Al2InAs3 (P3m1): finding the share of As replaced by P that gives a chosen volume per atom

The target is a volume per atom of 24.0 Å³ for Al2InAs3 (P3m1), to within 0.1 Å³. Runs with PET-OMat-S in UPET at different values of the share of As replaced by P are used to locate it. The calculations are restricted to the following settings: 0, 33.3, 50, 83.3 and 100 %.

A first calculation at 33.3 % gives a value of 24.4 Å³.
This is too high, and a single run does not show which way to go. A second run at 50 % gives 24.0 Å³.
This is within the tolerance, and the search ends with two runs in total.